# Tuning the band gap of Al2O3 (R-3c) by strain along [0001] under uniaxial stress

At which strain along [0001] under uniaxial stress does the band gap of Al2O3 (R-3c) reach 7.39 eV, within 0.02 eV? Calculations with HSE06 in VASP answer this. The crystal structures had been relaxed beforehand with PBE. Calculations can be done at 0, +0.8, +1.6 and +2.4 % and at no other setting.

Starting at 0 %, the result is 7.57 eV. A value that is too high at the outermost setting leaves a single direction open. The search therefore continues with +0.8 % and obtains 7.53 eV. The last change went the right way without reaching the target. Continuing to +1.6 % gives 7.44 eV. The last two runs, joined by a straight line, point to about +2.04 %. At +2.4 %, the nearest setting available, the result is 7.35 eV. The search ends without a setting within the tolerance. Between +1.6 % and +2.4 %, which are adjacent, the result crosses 7.39 eV, and +2.4 % comes closest with 7.35 eV. Interpolating linearly between them gives roughly +2.04 %.

All runs described in this section are collected in the following table in the order they were carried out.

| strain (%) | band gap (eV) |
|---|---|
| 0 | 7.57 |
| 0.8 | 7.53 |
| 1.6 | 7.44 |
| 2.4 | 7.35 |